We look for the strain along [0001] under uniaxial stress at which the density of ZrMoN2 (P-6m2) reaches 8.38 g/cm³, within 0.01 g/cm³, using PBEsol in the unnamed plane-wave code. The available settings are -1.2, 0, +1.2 and +2.4 %, and runs are limited to these.

The first run, at 0 %, gives 8.35 g/cm³. So far the result is too low. Given that stretching a crystal usually lowers its density, -1.2 % is the natural next step, and it gives 8.38 g/cm³. This lies within the tolerance of the target, so the search ends after two runs.